## Locating the biaxial strain in the (010) plane at which Cd4SiGeO8 (P2/m) reaches a set band gap

At which biaxial strain in the (010) plane does the band gap of Cd4SiGeO8 (P2/m) reach 1.60 eV, within 0.03 eV? We answer this with G0W0@PBE calculations in VASP 6.6.1. Before these calculations, all structures were relaxed with a different method, HSE06. Only the settings 0, +0.8, +1.6 and +2.4 % can be computed, and the search is restricted to them.

The first run, at +2.4 %, gives 1.34 eV.

Run one was made at the edge of the available settings. Its value was too low, which leaves settings on one side only. Setting +0.8 % comes next and gives 1.68 eV.

With the target bracketed by +0.8 % and +2.4 %, we choose +1.6 % in between and obtain 1.51 eV.

The search ends without a match. Settings +0.8 % and +1.6 % are neighbours, and their results enclose 1.60 eV, yet both fall outside the tolerance. Closest is +0.8 % at 1.68 eV. Linear interpolation puts the target near +1.18 %.